### Adjusting share of Ga replaced by In to reach a target lattice parameter c in Sc2GaN3 (P-3m1)

At which share of Ga replaced by In does the lattice parameter c of Sc2GaN3 (P-3m1) reach 7.563 Å, within 0.020 Å? We answer this with calculations using PET-OMat-S+D3(BJ) in UPET. The available settings are 0, 33.3, 66.7 and 100 %. Values between them cannot be run.

The first setting tried is 0 %, which gives 7.524 Å. The result of the first run, made at the edge of the range of settings, was below the target. This leaves settings on one side only. Of these, 66.7 % is run next, with the result 7.700 Å.

The results at 0 % and 66.7 % enclose the target. A run at 33.3 %, between them, gives 7.615 Å. The target of 7.563 Å lies between the results of 0 % and 33.3 %. These two settings are neighbours, so there is nothing left to try between them, and neither result is within the tolerance. The closer result belongs to 0 %, at 7.524 Å. By linear interpolation, the target would be reached at about 14 %.